Strain along [0001] under uniaxial stress and the density of Zn4TeSeS2 (P3m1)

Calculations with PBEsol in GPAW are used to determine the strain along [0001] under uniaxial stress at which Zn4TeSeS2 (P3m1) has a density of 5.02 g/cm³, within 0.01 g/cm³. Because the runs were restricted to -2, -1, 0, +1 and +2 %, intermediate settings are not considered here.

At +1 %, the initial calculation yields 4.99 g/cm³. Given that stretching a crystal usually lowers its density, and that the present value is too low, the setting 0 % follows. Its result is 5.02 g/cm³. The result is close enough to the target value of 5.02 g/cm³, so the search ends after two runs.